## Finding the biaxial strain in the (001) plane that gives HfSnO4 (Cmmm) a chosen volume per atom

The question is at which biaxial strain in the (001) plane the volume per atom of HfSnO4 (Cmmm) reaches 12.65 Å³, within 0.03 Å³. Calculations with PBEsol in CP2K 2026.2 are used to answer it. The accessible settings are limited to 0, +1, +2 and +3 %.

The search begins at +3 %, which yields 13.03 Å³. So far the value is too high. The relevant fact is that stretching a crystal usually gives it more volume. Accordingly, +1 % is tried next. Its result is 12.67 Å³. With this value the target is reached within the tolerance. The search is complete.